Which of 13 crystals that contain scandium has a mean nearest-neighbour distance of 2.1803 Å within 0.0300 Å? To answer this, the mean nearest-neighbour distance was calculated candidate by candidate using LAK in VASP. The mean atomic mass of each candidate, known beforehand, is listed below.

| candidate | mean atomic mass (u) |
|---|---|
| Y2ScN3 (Immm) | 44 |
| Y2ScInN4 (I-4m2) | 49 |
| ScGa3N4 (Pm-3m) | 39 |
| Sc2AsSe (R-3m) | 61 |
| Sc2Si2O7 (C2/m) | 23 |
| Ba2ScTaO6 (P4/mmm) | 60 |
| LuScF6 (P2/m) | 42 |
| Sc3InB (Pm-3m) | 52 |
| ScNiSb (half-Heusler) | 75 |
| Cs2ScAgCl6 (Fm-3m) | 63 |
| YScO3 (P6_3/mmc) | 36 |
| Y3Sc3FeSbP (Pm) | 68 |
| YScGaN3 (Imm2) | 41 |

The choice of candidates relied on earlier results for crystals that contain scandium, in which the mean nearest-neighbour distance is mostly larger where the mean atomic mass is higher.

Starting with YScGaN3, the mean nearest-neighbour distance comes out as 2.2174 Å.

This is above the target, so a crystal with a lower mean atomic mass was chosen next: YScO3, whose mean atomic mass is 36 u. It gives 2.1256 Å.

A straight line through the last two results puts the target at a mean atomic mass of about 39 u. Of the remaining candidates, ScGa3N4 (39 u) comes nearest and gives 2.1674 Å.

The result matches the target of 2.1803 Å within the tolerance, so this is the crystal sought.